We want the pressure at which MgS (rock salt) has a volume per atom of 16.64 Å³, give or take 0.08 Å³. The runs below use PET-OMAD-S in UPET. The choice is limited to 0, 2.5, 5 and 10 GPa, so any answer has to be one of those.

At 10 GPa the result is 15.59 Å³. At this point the result is too low. The physics helps here: pressure lowers the volume per atom. So 5 GPa is the sensible next step, and it returns 16.40 Å³. Fitting a straight line to the last two runs suggests 3.5 GPa. The closest setting on offer is 2.5 GPa, and the result is 16.81 Å³. Between 2.5 GPa and 5 GPa the result passes through 16.64 Å³, yet both land outside the tolerance. There is no setting in between to try. Of the two, 2.5 GPa comes closer, giving 16.81 Å³. Interpolating linearly, the target would be reached at roughly 3.5 GPa.

For reference, here are all the runs described above, in the order they were made:

```
pressure (GPa)  volume per atom (Å³)
10                             15.59
5                              16.40
2.5                            16.81
```